In this example, the question is which of 9 crystals with the antifluorite structure has a longitudinal speed of sound of 3.25 km/s, within 0.20 km/s. We calculate the longitudinal speed of sound for one candidate at a time, using PBEsol in the unnamed code. From earlier calculations we already know the volume per atom of each candidate. The table lists them.

```
candidate  volume per atom (Å³)
In2Au                      23.2
Ir2Sb                      18.0
Be2C                        6.7
Cd2Ge                      22.6
Co2B                        9.1
In2Rh                      20.7
Zn2Si                      16.4
Co2P                       11.0
Mg2C                       13.3
```

Here a trend helps: among crystals with the antifluorite structure, a larger volume per atom mostly goes with a lower longitudinal speed of sound, according to earlier results. This guides which candidate to try next.

We begin with Be2C. Its calculated longitudinal speed of sound is 14.47 km/s.

Because the result is too high, we choose In2Au, whose volume per atom of 23.2 Å³ is larger. Its result is 3.14 km/s.

This crystal matches the target, which ends the search after two runs.